Finding the strain along [001] under uniaxial stress at which HfSeS (P2/m) has the desired volume per atom

For HfSeS (P2/m), the strain along [001] under uniaxial stress is sought at which the volume per atom equals 23.02 Å³ to within 0.02 Å³. The calculations use PBE+D3(BJ) in VASP. Runs can be carried out at the following settings only: -1, -0.5, 0, +0.5 and +1 %.

A first run is made at +1 %. It gives 23.09 Å³. It is known that stretching a crystal usually gives it more volume. With the current value too high, this points to +0.5 % as the next setting, which gives 23.02 Å³. This is within the tolerance, and the search ends here.